Finding the share of Si replaced by Ge that gives Si (diamond) the wanted transverse speed of sound

The target is a transverse speed of sound of 3.8 km/s for Si (diamond), within 0.1 km/s, and the setting to be found is the share of Si replaced by Ge. All runs use PBEsol in the unnamed plane-wave code. Runs are possible at 0, 25, 50 and 75 % and at no other setting.

A first run at 75 % gives 3.4 km/s. The starting setting sat at the edge of what is available, and the value it produced is too low. That leaves only settings on one side. Running 25 % next gives 4.3 km/s. A straight line through the last two runs reaches the target at about 53 %. The nearest available setting is 50 %, which gives 3.8 km/s. This meets the tolerance, and no further runs are needed.